**Finding the biaxial strain in the (010) plane that gives a target minimum direct gap for AlGa2InO6 (Cm)**

Calculations with optB88-vdW in SIESTA 5.4.2 were used to find the biaxial strain in the (010) plane at which the minimum direct gap of AlGa2InO6 (Cm) is 2.06 eV, within 0.01 eV. The structures had been relaxed with PBEsol beforehand. There are no runs outside -1.5, -0.75, 0, +0.75 and +1.5 %, so intermediate settings cannot be checked.

At 0 % the result is 2.00 eV. Too low. With a single point the direction is unknown, so a second run at +0.75 %: 1.92 eV. A straight line through the last two runs hits the target at about −0.56 %. The nearest available setting is −0.75 %, which gives 2.07 eV. That is within the tolerance of the target, so the search stops here after three runs.